This search asks which of 12 crystals of three elements reaches a linear thermal expansion coefficient at 300 K of 12 ×10⁻⁶/K, within 1 ×10⁻⁶/K. The linear thermal expansion coefficient at 300 K is computed for a single candidate at each step, with PBEsol in VASP 6.6.1.

Here is the bulk modulus of each candidate, as found in earlier calculations.

\begin{tabular}{lrr}
\hline
candidate & structure & bulk modulus (GPa) \\
\hline
ScZrRu2 & P4/mmm & 182.11 \\
VGaNi2 & Heusler & 206.10 \\
Y3SnC & Pm-3m & 88.51 \\
Na2LiPb & F-43m & 19.73 \\
LaYSe2 & P4/mmm & 81.64 \\
Ti3GaN4 & Pm-3m & 267.38 \\
CsYS2 & R-3m & 45.78 \\
SnSO & P2\_13 & 108.34 \\
Sn3TeSe2 & P-3m1 & 52.96 \\
Sr3SnO & Pm-3m & 48.81 \\
NbAlFe2 & Heusler & 228.80 \\
Sc2CdSe4 & I-4 & 22.39 \\
\hline
\end{tabular}

For crystals of three elements, earlier results suggest a simple guide: a higher bulk modulus usually comes with a smaller linear thermal expansion coefficient at 300 K.

For Sn3TeSe2, the first candidate, we obtain 21 ×10⁻⁶/K.

We need to come down, so we try a higher bulk modulus: SnSO at 108.34 GPa, which gives 9 ×10⁻⁶/K.

A straight line through the last two results puts the target at a bulk modulus of about 94.50 GPa. Of the crystals left, Y3SnC comes nearest, at 88.51 GPa, and gives 8 ×10⁻⁶/K.

With Y3SnC, the result went the wrong way, so the bulk modulus clearly is not the whole story. We keep searching. We need to go up, so we try a lower bulk modulus: LaYSe2 at 81.64 GPa, which gives 12 ×10⁻⁶/K.

That meets the target of 12 ×10⁻⁶/K, and this crystal is the one we were after.